For VCoSi (Pnma), I'm looking for the biaxial strain in the (100) plane that gives a density of 6.448 g/cm³ ± 0.010 g/cm³, using PBE in GPAW 26.7.0. The runs are limited to the following settings: -3, -2, -1 and 0 %.

The first calculation, at 0 %, gives 6.299 g/cm³.

The value so far is too low. Since stretching a crystal usually lowers its density, the next run goes to -2 %, which gives 6.446 g/cm³. This one is inside the tolerance, and the search ends with two runs.